**Longitudinal speed of sound among crystals that contain sodium**

Given 10 crystals that contain sodium, we look for one whose longitudinal speed of sound equals 4.67 km/s within 0.10 km/s, calculating candidates one by one with PET-OMat-S in UPET.

The table lists the known mean atomic mass of every candidate.

| candidate | structure | mean atomic mass (u) |
|---|---|---|
| NaNbO3 | R-3 | 32.78 |
| NaBiSe2 | Fd-3m | 97.48 |
| Na2BiSbTe4 | C2/m | 110.89 |
| Na3In2CoO6 | C2/m | 37.79 |
| NaInS2 | R-3m | 50.48 |
| Na6B2Se5S | P1 | 41.89 |
| NaAgCl2 | R-3m | 50.44 |
| NaLi2LaP2 | P-3m1 | 39.62 |
| Na2Zn2SeC | P4mm | 44.62 |
| NaLi2LaBi2 | P-3m1 | 98.96 |

Among crystals that contain sodium, a higher mean atomic mass mostly goes with a lower longitudinal speed of sound, according to earlier results. The search uses this rule. Start with Na2BiSbTe4. The result is 2.90 km/s. The result is below target, so a lower mean atomic mass is called for. NaInS2 has 50.48 u and comes out at 4.62 km/s. The condition is satisfied, and the search is complete after two runs.